**Choice of pressure to reach a specified minimum direct gap for AlBAsN (R3m)**

The question addressed here is which pressure gives AlBAsN (R3m) a minimum direct gap of 0.68 eV, to within 0.01 eV. Runs are carried out with rev-vdW-DF2 in VASP 6.6.1. Only the settings 0, 2, 4 and 6 GPa are available for these runs.

A first calculation at 0 GPa returns 0.63 eV. Next is 4 GPa, which gives 0.74 eV. It was chosen because the first run, at an extreme of the range, gave a value below the target, so only one side of the range was left to search. The last two points, joined by a straight line, meet the target at around 1.8 GPa. Taking the nearest available setting, 2 GPa, the result is 0.68 eV. The target is reached to within tolerance, and the search ends.